LiGaAg2 (Heusler): locating a target lattice parameter a as a function of share of Ga replaced by Zn

For LiGaAg2 (Heusler), the share of Ga replaced by Zn yielding a lattice parameter a of 6.207 Å to within 0.002 Å is sought. PBEsol calculations with GPAW 26.7.0 are used for this purpose. Runs could be performed at 0, 25, 50, 75 and 100 % only.

The search is started at 50 %, where 6.224 Å is obtained. This exceeds the target, and with only one run available the direction of change is unknown. A run at 25 % gives 6.231 Å. Since the previous step increased the deviation, a run on the opposite side, at 100 %, is performed and gives 6.207 Å. The tolerance is therefore satisfied, and the search was completed after three runs.